Strain along [001] under uniaxial stress as a means of setting the volume per atom of In4CuAg (I422)

This page records a search for the strain along [001] under uniaxial stress that brings the volume per atom of In4CuAg (I422) to 20.491 Å³ (tolerance 0.007 Å³), using PBEsol as implemented in the unnamed code. Runs can be carried out at 0, +1, +2 and +3 % and at no other settings.

Starting at 0 %, the calculation returns 20.438 Å³. So far the value is too low. It is known that stretching a crystal usually gives it more volume. The search therefore continues with +2 %, and the result is 20.526 Å³.

A straight line through the last two runs reaches the target at about +1.2 %. The nearest available setting, +1 %, gives 20.491 Å³. This agrees with the target of 20.491 Å³ within the tolerance, and the search ends after three runs.